Finding the pressure that gives Sr2HfTiO6 (P4/mmm) the wanted band gap

This search looks for the pressure that gives Sr2HfTiO6 (P4/mmm) a band gap of 2.012 eV, within 0.007 eV. All runs use RPBE in SIESTA. These calculations start from structures that had already been relaxed with PBEsol. The available settings are 0, 2.5, 5 and 10 GPa, and no others can be run.

The first run, at 0 GPa, gives 1.870 eV. With the first run at one end of the range and its value too low, the remaining choices all lie on one side. Running 2.5 GPa gives 1.908 eV.

From a straight line through the last two points, the target should be at roughly 9.3 GPa. At 10 GPa, the nearest setting, we get 2.009 eV. This falls inside the tolerance, so the search is finished.

Below is the complete run log for this search, in the order the runs were made.

| pressure (GPa) | band gap (eV) |
|---|---|
| 0 | 1.870 |
| 2.5 | 1.908 |
| 10 | 2.009 |